To find the strain along [0001] under uniaxial stress at which Li8PbO6 (R-3) attains a minimum direct gap of 2.656 eV, within 0.003 eV, we performed a series of WC calculations with ABINIT 10.8.3. The geometries underlying these results were relaxed with PBEsol in a preceding step. Since runs are possible only at -1.6, -0.8, 0, +0.8 and +1.6 %, the answer is restricted to these values.

We began at +1.6 %, where the calculation yields 2.533 eV. With the first run at the edge of the range giving too low a value, the search could continue in one direction only, and the run at +0.8 % then gave 2.595 eV. Drawing a straight line through the last two points suggests that the target is reached at roughly +0.01 %. At the nearest available setting, 0 %, the calculation yields 2.648 eV.

Because the value moved towards the target but fell short, we went on to -1.6 %, where the calculation yields 2.674 eV. From a linear estimate through the previous two runs, the target should lie at about -0.49 %. The closest setting that can be used is -0.8 %, and it gives 2.662 eV. The search closed without success. Of the two adjacent settings -0.8 % and 0 %, whose results enclose the target of 2.656 eV, -0.8 % comes nearer with 2.662 eV, but still lies outside the tolerance, as does the other. Interpolating linearly between them gives about -0.46 % for the target.